We run the unnamed code with r2SCAN+rVV10 at several values of the number of layers until the band gap of MoS2 (R3m) lies within 0.040 eV of 1.259 eV. Runs are possible only at 1, 2, 3 and 5 layers, and the search therefore stays within this set.

We begin with a run at 1 layer. It gives 1.765 eV. An extreme setting opens the search, and its result exceeds the target. The remaining candidates therefore all lie on one side. The protocol now runs 2 layers and records 1.260 eV. With this result inside the tolerance around the target of 1.259 eV, the search concludes after two runs.